The search covers 9 crystals that contain cobalt. Sought: a Debye temperature of 532 K within 5 K, calculated with PET-OMat-S in UPET, one candidate per run. The table gives the known mean atomic mass of each candidate.

```
candidate  structure  mean atomic mass (u)
Zr2CoAg         Amm2                    87
AlGa3Co4       Im-3m                    59
Al2CoCu      Heusler                    44
CoNi2WSi8       P4mm                    49
MnAlCo2       P4/mmm                    50
FeCo2Si6       P-3m1                    38
CoNiCu2        I-4m2                    61
CoCu            Imma                    61
Co2Rh           C2/m                    74
```

Among crystals that contain cobalt, those with a higher mean atomic mass have mostly had a lower Debye temperature in earlier results. The choice follows this trend.

1. The first candidate, CoNi2WSi8, gives 490 K.
2. Being below the target, this result points to a crystal with a lower mean atomic mass. Al2CoCu, whose mean atomic mass is 44 u, gives 464 K.
3. The value for Al2CoCu went the wrong way. The mean atomic mass is evidently not the only factor. A lower mean atomic mass should raise the result. Candidate FeCo2Si6 (38 u) gives 532 K.

That matches the target within tolerance. The search ends with this crystal.